The question was which of 10 crystals that contain magnesium has a density of 3.635 g/cm³, to within 0.090 g/cm³. I calculated the density for one candidate at a time with PBE+D3(BJ) in VASP.

Here are the candidates with their mean atomic mass, which we already know:

| candidate | structure | mean atomic mass (u) |
|---|---|---|
| Mg2Sn | antifluorite | 56 |
| MgH2 | rutile | 9 |
| LaMg | CsCl type | 82 |
| MgO | P6_3/mmc | 20 |
| Mg2C | CdI2 type | 20 |
| MgB2 | P6/mmm | 15 |
| MgH2 | fluorite | 9 |
| MgSe | wurtzite | 52 |
| MgH2 | P4_2/mnm | 9 |
| MgTe | wurtzite | 76 |

Within crystals that contain magnesium, earlier results point to a higher density for those with a higher mean atomic mass in most cases, so I used that as a guide.

1. The first candidate was MgSe, with a density of 3.316 g/cm³.
2. Since the result is below the target, I picked Mg2Sn, whose mean atomic mass is higher, at 56 u. It came out at 3.684 g/cm³.

So this is the crystal in question, and the search ended after two runs.